Here is the search for a maximum zone-centre phonon frequency without LO shift of 250.96 cm⁻¹, within 7.00 cm⁻¹, among 12 crystals that contain cadmium. The maximum zone-centre phonon frequency without LO shift was calculated for one candidate at a time, with PET-OMAD-S in UPET.

Here are the candidates with their mean atomic mass, which we already know:

| candidate | mean atomic mass (u) |
|---|---|
| Mg2CdHgSe4 (Pmm2) | 84.69 |
| Cd6Sn2TeSe7 (Pm) | 99.52 |
| Mg2CdS3 (I-4m2) | 42.87 |
| Cd2SeS (P-4m2) | 83.96 |
| Cd2SnS3 (P-3m1) | 73.28 |
| Mg2CdSbCl3 (P4/mmm) | 55.59 |
| ScCdSbS4 (I-4) | 58.20 |
| Mg2Cd2HgTe5 (R3m) | 111.20 |
| NaCdC12 (P6/mmm) | 19.97 |
| CdSnP2 (R3m) | 73.27 |
| Zn4GaCdOs2 (R-3m) | 103.01 |
| SrCaCd4As4 (C2/m) | 87.70 |

Past results for crystals that contain cadmium show the mean atomic mass and maximum zone-centre phonon frequency without LO shift moving in opposite directions for the most part, with a higher mean atomic mass generally meaning a lower maximum zone-centre phonon frequency without LO shift. That shaped the order of the search.

Zn4GaCdOs2 was calculated first and gave a maximum zone-centre phonon frequency without LO shift of 210.78 cm⁻¹. Being below the target, this pointed towards a lower mean atomic mass, so I took Cd6Sn2TeSe7 next, with a mean atomic mass of 99.52 u, and got 153.50 cm⁻¹. With Cd6Sn2TeSe7 the search went backwards, despite the rule of thumb, so the mean atomic mass evidently isn't everything. Since the result is below the target, I picked SrCaCd4As4, whose mean atomic mass is lower, at 87.70 u. It came out at 189.52 cm⁻¹. Going by a straight line through the last two results, the target should lie at a mean atomic mass near 67.54 u. I chose CdSnP2 (73.27 u), the closest of those not yet tried, and got 332.59 cm⁻¹. A linear estimate based on the last two runs points to a mean atomic mass of about 81.50 u, so I took Cd2SeS, whose mean atomic mass of 83.96 u is the nearest remaining. It gave 248.45 cm⁻¹. This crystal fits the target, so no further candidates needed checking.